# Which of the films that contain gallium has the ionisation energy we need

Out of 11 films that contain gallium, we want the one with an ionisation energy of 7.4 eV within 0.1 eV. The ionisation energy comes from LDA calculations in VASP 6.6.1, done candidate by candidate. The crystal structures were relaxed beforehand with PBE, not with the method used for these values. For each candidate, the band gap is known from earlier calculations and is given in the following table.

\begin{tabular}{lrrr}
\hline
candidate & crystal structure & film & band gap (eV) \\
\hline
LiGaAsI(11-20) & R3m & 12.4 Å & 1.0 \\
GaAlSb2(11-20) & R3m & 8.8 Å & 0.7 \\
Al3GaInAs5(11-20) & R3m & 6.2 Å & 0.4 \\
Ga2Ag2TeS3(110) & – & 8 Å, Te at the surface & 1.6 \\
AlGa2As3(100) & I-4m2 & 10.2 Å & 0.8 \\
GaIn2SbAs2(11-20) & P3m1 & 8.8 Å & 0.7 \\
GaSb(110) & zinc blende & 4.4 Å & 0.8 \\
GaInSbAs(100) & Pmm2 & 10.9 Å & 0.3 \\
AlGaO3(100) & C2/m & 17.9 Å & 3.0 \\
AlGaAsN(11-20) & P3m1 & 7.2 Å & 0.4 \\
LiGaSe2(11-20) & R3m & 8.1 Å & 1.2 \\
\hline
\end{tabular}

Earlier results for films that contain gallium show that those with a larger band gap mostly have a higher ionisation energy. We use this to guide the choice among the candidates.

First up is GaSb(110), with a result of 5.0 eV. To bring the value up we choose a larger band gap: AlGaO3(100) has 3.0 eV and gives 7.4 eV. That meets the target of 7.4 eV within the tolerance, and the search stops here.